This search looks for the pressure that brings the density of Na2AlBC2 (P-6m2) to 2.44 g/cm³, with a tolerance of 0.01 g/cm³, using RPBE calculations run in VASP. The available settings for this search are 0, 2, 4 and 6 GPa, so the answer has to be taken from these alone.

At 0 GPa, the starting point, the result is 2.27 g/cm³. Because pressure raises the density, a result that is too low tells us which side of the range to try next. We therefore choose 2 GPa and obtain 2.33 g/cm³. A straight line through the last two runs reaches the target at about 5.7 GPa. The nearest available setting is 6 GPa, which gives 2.44 g/cm³. The result is close enough to the target of 2.44 g/cm³, and the search stops after three runs.